Searching crystals that contain silicon for a target maximum zone-centre phonon frequency without LO shift

Question: which of 9 crystals that contain silicon reaches a maximum zone-centre phonon frequency without LO shift of 115.72 cm⁻¹, within 3.00 cm⁻¹? Candidates are taken one by one and calculated with PET-OMat-S in UPET 0.3.1. For each candidate, the mean nearest-neighbour distance is already available from earlier work. The table lists them.

<table>
<tr><th>candidate</th><th>structure</th><th>mean nearest-neighbour distance (Å)</th></tr>
<tr><td>Ti2NiSi6</td><td>I4/mmm</td><td>2.452</td></tr>
<tr><td>Co2SiGe</td><td>P4/mmm</td><td>2.474</td></tr>
<tr><td>CoPt2IrSi4</td><td>Pm</td><td>2.381</td></tr>
<tr><td>Zn4Ni5Si</td><td>P4/mmm</td><td>2.470</td></tr>
<tr><td>Au3Si</td><td>Fm-3m</td><td>2.831</td></tr>
<tr><td>CaIn2Si2</td><td>P4mm</td><td>2.809</td></tr>
<tr><td>CoNiRu6Si4</td><td>Pm</td><td>2.421</td></tr>
<tr><td>HfNi2PtSi4</td><td>Pm</td><td>2.374</td></tr>
<tr><td>Zr2NbRu3Si3</td><td>Amm2</td><td>2.565</td></tr>
</table>

Among crystals that contain silicon, a larger mean nearest-neighbour distance has mostly gone with a lower maximum zone-centre phonon frequency without LO shift in earlier results. The search uses this to pick candidates.

We start with Zr2NbRu3Si3. Its maximum zone-centre phonon frequency without LO shift comes out as 395.19 cm⁻¹. That is above the target, so the next candidate has a larger mean nearest-neighbour distance: Au3Si, at 2.831 Å. It gives 116.70 cm⁻¹. This crystal is the one that was looked for, so the search stops here.